Picking one of the crystals of 5 elements by its band gap

Out of 11 crystals of 5 elements, which has a band gap of 4.437 eV, within 0.200 eV? I computed candidates one after another with HSE06@PBE in GPAW. Geometries come from an earlier relaxation with r2SCAN.

Candidates and their known mean atomic mass:

| candidate | structure | mean atomic mass (u) |
|---|---|---|
| Mg2Zn2SiGeO8 | Cm | 29 |
| AlGaIn3As3P2 | Cm | 73 |
| BaHfSnPbO6 | P4mm | 74 |
| Al3GaIn2Sb5As | Cm | 89 |
| Na4MgZnSi2O8 | P1 | 23 |
| MgAlInTe2S2 | C2 | 69 |
| RbZn2BCl2O3 | R32 | 38 |
| CsCdCO3F | P-6m2 | 46 |
| Cs2BaSnBr2Cl4 | I4/mmm | 82 |
| Zn2CdHg2PbS6 | P1 | 87 |
| RbZnCO3F | P-6m2 | 33 |

Earlier results for crystals of 5 elements show that a higher mean atomic mass mostly goes with a smaller band gap, which guides the choice here. First candidate MgAlInTe2S2, result 2.191 eV. Fell short. Next, RbZn2BCl2O3, whose mean atomic mass is lower at 38 u, gives 5.693 eV. A linear estimate from the last two points gives a mean atomic mass of about 49 u. CsCdCO3F (46 u) is nearest and gives 3.191 eV. Result: nothing found. To reach 4.437 eV, the crystal would need a mean atomic mass in the range 38 u to 46 u, judging by the runs so far and the search rule. None of the candidates not yet tried lies there. The closest was CsCdCO3F, with 3.191 eV.